**A screen of crystals that contain nitrogen for a target minimum direct gap**

Candidates are calculated one after another until one has a minimum direct gap of 5.2 eV, within 0.1 eV. The pool holds 8 crystals that contain nitrogen. The method is HSE06@PBE in GPAW. These calculations start from structures relaxed with r2SCAN. For each candidate, the mean atomic mass is known in advance:

| candidate | structure | mean atomic mass (u) |
|---|---|---|
| Zr3Sn3N8 | R3 | 53 |
| BaSrHN | Cm | 60 |
| Hf3Si3N8 | R3 | 52 |
| KNO3 | R3m | 20 |
| AlGa2N3 | Imm2 | 35 |
| SiGe3Sn2N8 | Pm | 43 |
| CaLiN | Pnma | 20 |
| Ba2CdN2 | I4/mmm | 83 |

Earlier results for crystals that contain nitrogen show a trend. Those with a higher mean atomic mass mostly have a smaller minimum direct gap. This guides the choice of candidate. Candidate one is Ba2CdN2. The calculated value is 1.2 eV. This is below the target. The next candidate should have a lower mean atomic mass. The choice is KNO3 (20 u), which gives 5.2 eV. This crystal is the one that was looked for.